Which of 15 crystals of three elements has a maximum zone-centre phonon frequency without LO shift of 632 cm⁻¹, within 70 cm⁻¹? The maximum zone-centre phonon frequency without LO shift is computed one candidate at a time with rev-vdW-DF2 in VASP. The mean atomic mass is already known for each candidate:

```
candidate	structure	mean atomic mass (u)
Cd3H4O5	P-3m1	35
MgPbI4	R-3m	123
Sr2MgS3	P-3m1	49
MgGa2H8	P-3m1	16
TiSiC2	P-6m2	25
GePBr	P6_3mc	61
MgAl2Se4	R-3m	56
Hg2ICl	I4mm	141
GeSn2C	P-4m2	81
Sn2H2S	C2/m	54
WGeO4	P4/mmm	53
SnSeS	P-3m1	77
NiPbCl4	C2/m	68
NaAuSe	P4/nmm	100
CdZnS2	P-3m1	60
```

Earlier results for crystals of three elements show that a higher mean atomic mass mostly goes with a lower maximum zone-centre phonon frequency without LO shift, which guides the choice here. Starting with GeSn2C: 463 cm⁻¹. Too low. A lower mean atomic mass should help, so the next candidate is NiPbCl4, with a mean atomic mass of 68 u. It gives 238 cm⁻¹. That went against the rule of thumb: NiPbCl4 is further from the target, so more than the mean atomic mass matters. As the value fell short of the target, WGeO4, whose mean atomic mass is lower at 53 u, was calculated next and gave 620 cm⁻¹. It matches 632 cm⁻¹, which ends the search after three runs.